A defect formation energy of 3.03 eV is wanted, within 0.20 eV. The candidates are 10 point defects in crystals that contain aluminium. Each is calculated in turn, with PBEsol in GPAW.

Values of maximum shift of a host atom from earlier calculations are available for all candidates. They are shown here.

```
candidate,crystal structure,defect,max. shift of a host atom (Å)
AlIn3P4,P-43m,"P vacancy, cell of 31 atoms",0.39
GaAl3As4,Amm2,"As vacancy (next to 4 Al), cell of 31 atoms",0.40
Ga3AlAs4,Amm2,"As interstitial, cell of 33 atoms",1.35
AlInP2,R3m,"P vacancy (next to 1 Al and 3 In), cell of 27 atoms",0.45
Al2Ga,C2/c,"Al-on-Ga antisite, cell of 36 atoms",0.02
Al2GaAs3,I-4m2,"Al-on-Ga antisite, cell of 30 atoms",0.01
AlGaAg2Se4,I-4,"Al vacancy, cell of 31 atoms",0.37
AlAs,wurtzite,"H interstitial, cell of 37 atoms",0.46
Ti2NbAl12Mo,Pmmm,"Mo-on-Al antisite (site 6 of 6), cell of 32 atoms",0.09
Al3Sn,I4/mmm,"Al vacancy (site 2 of 2), cell of 31 atoms",0.23
```

For point defects in crystals that contain aluminium, earlier results indicate that maximum shift of a host atom and defect formation energy mostly rise together. The candidates are chosen with this in mind.

The first choice is the P vacancy in AlInP2, with a result of 2.51 eV. The value is too low. The next candidate, the H interstitial in AlAs, has a larger maximum shift of a host atom (0.46 Å). For it, 1.62 eV is obtained. The result for the H interstitial in AlAs moved away from the target. This goes against the rule of thumb. So the maximum shift of a host atom is not all that counts. The search is continued. With the value too low, the next choice is the As interstitial in Ga3AlAs4, which has a larger maximum shift of a host atom of 1.35 Å and gives 3.16 eV. The crystal sought has therefore been found.